**Which of the crystals that contain indium has the wanted effective electron mass**

Here are 13 crystals that contain indium. We want one whose effective electron mass comes to 0.62 mₑ, within 0.02 mₑ. Candidates are calculated one after another with PBEsol in GPAW 26.7.0.

Earlier calculations already give the band gap of each candidate. The table below lists them.

\begin{tabular}{lrr}
\hline
candidate & structure & band gap (eV) \\
\hline
AlGaInAs3 & Fdd2 & 0.52 \\
AlIn5P6 & P-4m2 & 0.89 \\
YSc2InN4 & I4/mmm & 0.60 \\
YScIn2N4 & P2/m & 1.79 \\
AlIn2N3 & R3 & 0.62 \\
Cs2InAgF6 & Fm-3m & 1.91 \\
Ga4In2As3P3 & Cm & 0.60 \\
In8SiGeO16 & P-1 & 1.09 \\
GaIn3S4 & Pm & 1.08 \\
AlInB2O6 & R-3 & 4.10 \\
Al3InSb2As2 & Pm & 0.63 \\
AlGaInAs3 & Pm & 0.39 \\
CaGaInTe4 & I-4 & 0.64 \\
\hline
\end{tabular}

Past calculations on crystals that contain indium point to a trend. A larger band gap mostly comes with a larger effective electron mass. This guides the choice of candidates. We start with Al3InSb2As2. The calculation gives 0.12 mₑ. This is below the target. A candidate with a larger band gap should help, and AlInB2O6 has one, at 4.10 eV. Its result is 0.61 mₑ. The result falls within the tolerance. This is the crystal the search set out to find.